### Among crystals of space group R3m, a crystal with the right shear modulus

The task is to pick out, among 12 crystals of space group R3m, one with a shear modulus of 120.5 GPa, within 4.0 GPa. Each candidate is calculated in turn with PET-OMat-S in UPET 0.3.1.

Previous calculations supply the starting point here, namely the volume per atom of each candidate:

| candidate | volume per atom (Å³) |
|---|---|
| In5Sb3As2 | 33.7 |
| Cd5Te4Se | 35.0 |
| In4AsP2N | 24.5 |
| Ga4InBi5 | 35.2 |
| LiCrSeS | 17.2 |
| Mn2NiAgSb2 | 19.8 |
| GaBN2 | 8.8 |
| V2CoNiSi2 | 13.4 |
| Ti4NiPt3Ge4 | 17.3 |
| HfTi4V2N7 | 9.7 |
| GaIn4As3P2 | 27.2 |
| MgCd3SeS3 | 26.3 |

For crystals of space group R3m, previous calculations show that those with a larger volume per atom usually have a lower shear modulus, and the search makes use of this trend.

The search starts with MgCd3SeS3, which gives 17.4 GPa. That is too low, so the next candidate should have a smaller volume per atom: GaBN2, with 8.8 Å³. It gives 121.2 GPa. That falls inside the tolerance, so this is the crystal the search set out to find.